The strain along [0001] under uniaxial stress is sought at which the Fermi velocity of Cu2TeSe (P-6m2) comes to 6.808 ×10⁵ m/s (tolerance 0.006 ×10⁵ m/s). Method: PBE in FLEUR. Before these calculations, the structures were relaxed using PBEsol. The search is restricted to the settings -1.6, -0.8, 0, +0.8 and +1.6 %.

Start at 0 %, which gives 6.768 ×10⁵ m/s. Too low, and one run shows no direction, so a second run follows at -0.8 %: 6.795 ×10⁵ m/s. Still short of the target, so the next run goes further, to -1.6 %, and gives 6.810 ×10⁵ m/s. This matches 6.808 ×10⁵ m/s within the tolerance. The search ends after three runs. Between the runs, an interpolation puts exactly 6.808 ×10⁵ m/s at about -1.493 %.

Each run described so far appears below, first to last.

| strain (%) | mean Fermi velocity (×10⁵ m/s) |
|---|---|
| 0 | 6.768 |
| -0.8 | 6.795 |
| -1.6 | 6.810 |